This section records a search for the strain along [0001] under uniaxial stress that brings the c-axis phonon-limited resistivity at 300 K of NbB2 (P6/mmm) to 10.46 μΩ cm, with a tolerance of 0.08 μΩ cm. All runs use r2SCAN in the unnamed code. Calculations are available only at the following settings: -1, -0.5, 0, +0.5 and +1 %.

The first setting tried is 0 %, and the value there is 9.83 μΩ cm. That falls short of the target, but one point alone does not indicate which way to go. A second run at -0.5 % gives 9.43 μΩ cm.

The last two runs, joined by a straight line, point to about +0.79 %. The nearest setting that can be used is +1 %, giving 10.44 μΩ cm. The result agrees with the target of 10.46 μΩ cm within the tolerance, so the search stops here.